This search goes through 13 crystals that contain indium looking for a minimum direct gap of 2.18 eV, within 0.10 eV. We run TASK in GPAW 26.7.0 on one candidate at a time. All geometries come from an earlier relaxation with PBEsol.

Below is the mean atomic mass for every candidate, known before the search starts.

\begin{tabular}{lrr}
\hline
candidate & structure & mean atomic mass (u) \\
\hline
InF3 & R-3c & 43 \\
InP & zinc blende & 73 \\
YScInN3 & Imm2 & 48 \\
GaInAs2 & P-4m2 & 84 \\
KInS2 & R-3m & 55 \\
GaInN2 & P-4m2 & 53 \\
In3AuP2Te2 & P-4m2 & 107 \\
GaInP2 & P-4m2 & 62 \\
InAlN2 & P-4m2 & 42 \\
AlInO3 & R3c & 38 \\
InAlN2 & P3m1 & 42 \\
AlIn2As3 & P3m1 & 80 \\
GaInSb2 & P-4m2 & 107 \\
\hline
\end{tabular}

In earlier results for crystals that contain indium, those with a higher mean atomic mass have tended to show a smaller minimum direct gap, and we use that to choose the next candidate. First up is KInS2, with a minimum direct gap of 3.57 eV. The value is too high, so we went for InP, which has a higher mean atomic mass of 73 u. It gives 1.85 eV. From the last two points, a straight line suggests a mean atomic mass of about 70 u. We picked GaInP2, the closest remaining candidate at 62 u, and got 2.13 eV. That matches the target of 2.18 eV, so this crystal is our answer and the search is done.